Target for Al7NiPt2Ru4 (P4mm): a mean nearest-neighbour distance of 2.5319 Å, within 0.0010 Å. I vary the pressure and calculate each setting with PET-MAD-S 1.6 in UPET. Runs are possible at 0, 2, 4 and 6 GPa only, so I have to work with those points.

Run 1, at 0 GPa, gives 2.5561 Å. The value so far is too high. Since pressure usually brings the atoms closer together, I moved to 2 GPa, which gives 2.5476 Å. From a straight line through the last two runs the target should lie at about 5.7 GPa. At 6 GPa, the closest I can use, I get 2.5318 Å. That is inside the tolerance, and I need no further runs.

The table below gives every run in the order it was made.

```
pressure (GPa),mean nearest-neighbour distance (Å)
0,2.5561
2,2.5476
6,2.5318
```